Searching silver-doped crystals for a wanted change in volume per atom

The task was to find a crystal with a change in volume per atom of 1.74 %, within 0.07 %, among 13 silver-doped crystals. Calculations used PET-OMat-S in UPET 0.3.1, one crystal after another.

Earlier work had computed the distance to the site's neighbours for all candidates. The values follow.

```
candidate,crystal structure,defect,mean distance to neighbours (Å)
SrCu2O3,Cmmm,"Ag-doped, cell of 36 atoms",2.124
Al2CoPt,P4/mmm,"Ag-doped, cell of 32 atoms",2.820
Cu2ZnSnSe4,I-42m,"Ag-doped, cell of 32 atoms",2.612
KMgF3,cubic perovskite,"Ag-doped, cell of 35 atoms",2.848
LaAu2Si2,I4/mmm,"Ag-doped, cell of 25 atoms",2.628
Cu3AsS4,P-43m,"Ag-doped, cell of 32 atoms",2.491
FeCu2SnS4,Fmm2,"Ag-doped, cell of 32 atoms",2.504
Ba6Ni5O15,R32,"Ag-doped, cell of 26 atoms",2.043
GaInCu2Se4,I-4,"Ag-doped, cell of 32 atoms",2.619
TiReSi,P-62m,"Ag-doped, cell of 27 atoms",2.517
Pt,fcc,"Ag-doped, cell of 27 atoms",2.813
SrTiO3,I4/mcm,"Ag-doped, cell of 40 atoms",2.095
ZnBeO2,I-42d,"Ag-doped, cell of 40 atoms",2.226
```

For silver-doped crystals, earlier data linked distance to the site's neighbours and change in volume per atom. A larger distance to the site's neighbours mostly came with a smaller change in volume per atom. That guided which candidate we tried. First came Ag-doped Al2CoPt. Its change in volume per atom was 0.51 %. The result was below the target. We chose Ag-doped Cu3AsS4, whose distance to the site's neighbours was smaller at 2.491 Å. It gave 1.79 %. That result lay within the tolerance. This was the crystal looked for, found after two runs.